### Choice of biaxial strain in the (0001) plane for a set strain normal to the plane of Sc2TeSe (P3m1)

This entry seeks the biaxial strain in the (0001) plane at which Sc2TeSe (P3m1) has a strain normal to the plane of 1.27 %. A deviation of 0.10 % is accepted. The runs use PBE+D3(BJ) in the unnamed plane-wave code. Runs are available only at the following settings: -1.6, -0.8, +0.8 and +1.6 %.

Run one is at +1.6 %. It gives -1.34 %. The result up to now is too low. The relevant fact is that a crystal that is stretched in a plane usually gets thinner across it. This points toward -0.8 %. At -0.8 % the value is 0.66 %. A straight line through the last two runs reaches the target at about -1.53 %. The nearest available setting is -1.6 %. It gives 1.30 %. This lies within the tolerance, and the search ends.